Finding the biaxial strain in the (001) plane that gives SiGeSn2O8 (Pmmm) a chosen density

The question is which biaxial strain in the (001) plane brings the density of SiGeSn2O8 (Pmmm) to 6.036 g/cm³, within 0.010 g/cm³. Calculations with PBEsol in VASP answer it. The available settings are -1, 0, +1 and +2 %. No others can be run.

The first run, at 0 %, gives 6.136 g/cm³. The value so far is too high. It is known that stretching a crystal usually lowers its density. This points to +2 %. The run there gave 5.941 g/cm³. A straight line through the last two runs reaches the target near +1.0 %. The nearest available setting is +1 %. It gives 6.037 g/cm³. This meets the target of 6.036 g/cm³ within the tolerance. The search stops after three runs.